## Matching a wanted bulk modulus within crystals that contain indium

Among 11 crystals that contain indium, one with a bulk modulus of 43 GPa, within 6 GPa, is sought. Calculations use PBE in the unnamed code, for one candidate at a time.

The formation energy of each candidate is known from earlier calculations. The values are listed below.

| candidate | structure | formation energy (eV/atom) |
|---|---|---|
| ScAl2InN4 | P3m1 | -0.951 |
| In6Sb2AsP3 | P31m | -0.153 |
| TiInO3 | cubic perovskite | -2.047 |
| Ti3InN4 | Pm-3m | -0.947 |
| GaInAsP | I2_12_12_1 | -0.301 |
| InSb | Immm | 0.007 |
| Li2InPt | F-43m | -0.573 |
| Al5In3As2P6 | C2 | -0.448 |
| Ga2InB3P3N3 | P31m | -0.300 |
| Ga3InAs4 | P3m1 | -0.286 |
| Sc8Al2GaInN12 | P-1 | -1.368 |

Earlier results for crystals that contain indium show that those with a higher formation energy mostly have a lower bulk modulus. This guides the choice of candidate.

For Sc8Al2GaInN12, the first candidate, the bulk modulus is 200 GPa.

The value exceeds the target. A higher formation energy is called for. InSb has 0.007 eV/atom and gives 47 GPa.

This is the crystal that was looked for. The search took two runs.